# Screening crystals that contain scandium by band gap

We look for a crystal among 12 crystals that contain scandium whose band gap is 0.912 eV, within 0.070 eV. The band gap is calculated with rVV10, using Quantum ESPRESSO, for one candidate after the other. Earlier calculations give the mean nearest-neighbour distance for every candidate, as shown in the following table.

| candidate | structure | mean nearest-neighbour distance (Å) |
|---|---|---|
| ScPbPI2 | P-6m2 | 2.98 |
| ScRu | CsCl type | 2.79 |
| ScGeSnSbTe5 | P3m1 | 3.01 |
| ScInGe2S5 | P3m1 | 2.57 |
| Sc2TiPbO6 | R32 | 1.99 |
| ScAlN2 | R-3m | 2.14 |
| ScAl2InN4 | P-42m | 1.99 |
| ScAgS2 | I-42d | 2.49 |
| ScInGe2Te5 | P3m1 | 2.95 |
| Sc2Ge2SeS4 | P3m1 | 2.66 |
| Sc2GeSe4 | R3m | 2.65 |
| Sc2Ge2Se3S2 | P-3m1 | 2.71 |

Among crystals that contain scandium, earlier results suggest that the band gap is mostly smaller when the mean nearest-neighbour distance is larger. The search makes use of this trend. First, we calculate ScAl2InN4. The result is 2.120 eV. That is too high. Moving to a larger mean nearest-neighbour distance, we take ScInGe2S5, whose mean nearest-neighbour distance is 2.57 Å. Its result is 0.000 eV. Too low. The next choice is ScAlN2, with a smaller mean nearest-neighbour distance of 2.14 Å, and it yields 0.881 eV. Since this is close enough to 0.912 eV, we have found the crystal and stop here after three runs.